The question is at which strain along [001] under uniaxial stress the uniaxial stress of MgSiN2 (I-42d) reaches 0.684 GPa, within 0.100 GPa. Calculations with PBE in Quantum ESPRESSO answer it. Only the settings -1.6, -0.8, +0.8 and +1.6 % are available for runs.

At -1.6 % the result is -1.261 GPa. It is known that more stretching needs more tensile stress. The value reached so far is too low. The next run therefore uses -0.8 %. Its result is -0.645 GPa.

Drawing a straight line through the last two results gives about +0.93 %. The closest setting available is +0.8 %. It yields 0.708 GPa. This lies within the tolerance, and the search ends.